## Which pressure gives HfTiN2 (P4/mmm) the wanted lattice parameter a

I looked for the pressure that brings the lattice parameter a of HfTiN2 (P4/mmm) to 3.1059 Å, within 0.0010 Å, using PBE in Quantum ESPRESSO 7.5 and trying one setting after another. I should add that I can only run the calculations at 0, 2, 4 and 6 GPa and at nothing in between.

I started at 0 GPa and got 3.1289 Å. Since the value was too high and pressure usually shortens the lattice parameters, the sensible next step was 4 GPa. It gave 3.1135 Å. On a straight line through the previous two points the target falls at about 6.0 GPa. Taking the nearest setting, 6 GPa, gave 3.1063 Å. Since this lies within the tolerance, the search was complete after three runs.

Here are all the runs I just described, in the order I made them:

```
pressure (GPa)   a (Å)
0               3.1289
4               3.1135
6               3.1063
```